ScInN2 (P-6m2): locating the strain along [0001] under uniaxial stress that yields a chosen volume per atom

Using PET-OMat-S in UPET 0.3.1, runs on ScInN2 (P-6m2) are made at several values of strain along [0001] under uniaxial stress until the volume per atom comes to 14.580 Å³, within 0.010 Å³. It should be recorded that runs were possible at 0, +1.2, +2.4 and +3.6 % and at no other settings.

A first calculation was made at 0 %. It gave 14.409 Å³.

The present result is too low, and because stretching a crystal usually gives it more volume, the appropriate side of the range is clear. The next run, at +2.4 %, returned 14.581 Å³.

This result falls within the accepted tolerance around the target of 14.580 Å³. No further setting was tested.

Interpolation between the runs places exactly 14.580 Å³ near +2.39 %.